We look for a crystal with a maximum atomic spin moment of 1.249 μB, within 0.080 μB. There are 10 crystals that contain lithium to choose from. Each candidate is calculated on its own, with r2SCAN in VASP. The crystal structures were relaxed beforehand with another method, PBE. The table below shows the density of states near the Fermi level for each candidate. These values come from earlier calculations.

| candidate | structure | DOS within 0.2 eV of the Fermi level (states/eV per atom) |
|---|---|---|
| BaLiTiH6 | F-43m | 0.70 |
| LiFeAs | P4/nmm | 0.49 |
| Li2MnZnO4 | P-6m2 | 0.46 |
| LiRhF6 | R-3 | 0.77 |
| LiScFe2O4 | P4/mmm | 0.27 |
| LiIrF6 | R-3 | 0.83 |
| LiFeNiPt | Pmmm | 0.56 |
| LiCoO2 | P4/mmm | 0.37 |
| Li2FeTe2 | P-4m2 | 0.18 |
| Li3Fe | Cu3Au type | 0.49 |

Which candidate comes next? For crystals that contain lithium, earlier results help. A higher density of states near the Fermi level there mostly means a smaller maximum atomic spin moment.

Candidate 1 is Li2MnZnO4. We get a maximum atomic spin moment of 3.179 μB. Too high. We move to a higher density of states near the Fermi level and choose LiIrF6, whose density of states near the Fermi level is 0.83 states/eV per atom. The result is 1.285 μB. So this crystal is the one we wanted. We stop.